For VS (Pnma), the strain along [100] under uniaxial stress is sought at which the mean nearest-neighbour distance equals 2.328 Å to within 0.001 Å. The calculations use r2SCAN in VASP. Only the settings -1.6, -0.8, 0, +0.8 and +1.6 % are available for runs.

At 0 %, the first calculation yields 2.323 Å.
It is known that stretching a crystal usually moves its atoms apart. With the current value too low, this points to +1.6 % as the next setting, which gives 2.332 Å.
The last two runs, joined by a straight line, point to about +0.89 %. At +0.8 %, the nearest setting available, the result is 2.327 Å.
This is within the tolerance, and the search ends here.